Finding the biaxial strain in the (001) plane at which Cu2SnS3 (Cc) reaches a given density

The aim was to find the biaxial strain in the (001) plane at which the density of Cu2SnS3 (Cc) reached 4.86 g/cm³, within 0.01 g/cm³. Calculations with PET-MAD-S 1.6 in UPET were used to answer this. Calculations could be carried out only at -3, -2, -1 and 0 %.

A first calculation was made at 0 %. The result was 4.74 g/cm³. At this point the result was too low. It is known that stretching a crystal usually lowers its density. The search therefore moved to -2 %, which gave 4.86 g/cm³. This value was accepted as within the tolerance, which ended the search.